# Finding the share of Si replaced by Ge that gives Si (diamond) the wanted Debye temperature

At which share of Si replaced by Ge does the Debye temperature of Si (diamond) come to 392 K, within 8 K? Calculations with r2SCAN in GPAW 26.7.0 answer this. The available settings are limited to 0, 12.5, 50, 87.5 and 100 %, and no runs are possible between or beyond them.

We start at 50 %, which gives 475 K. The value is too high, and a single run does not indicate the direction. A second run at 100 % therefore follows, and it gives 373 K. From the last two runs, a linear estimate places the target near 91 %. The run at 87.5 %, the nearest available setting, gives 394 K. That result is close enough to 392 K, and the search stops.

The following table gives each run in turn, in the same order as the calculations were done.

```
share replaced (%)  elastic Debye temperature (K)
50                                            475
100                                           373
87.5                                          394
```